# InSbTe2Se (single layer): finding the share of Se replaced by S that gives the wanted mean nearest-neighbour distance

At what share of Se replaced by S does the mean nearest-neighbour distance of InSbTe2Se (single layer) come to 2.87 Å within 0.01 Å? I determined this with PBEsol calculations in GPAW 26.7.0. The available runs cover 0, 33.3, 66.7 and 100 % and nothing in between.

The run at 100 % comes out at 2.82 Å. My first run used a setting at one end of the available range, and the value came out too low. That left only the settings on one side. I ran 33.3 % next, and it gave 2.84 Å.

I go further in the same direction, to 0 %, and obtain 2.87 Å. This lies close enough to the target of 2.87 Å, and I stopped after three runs.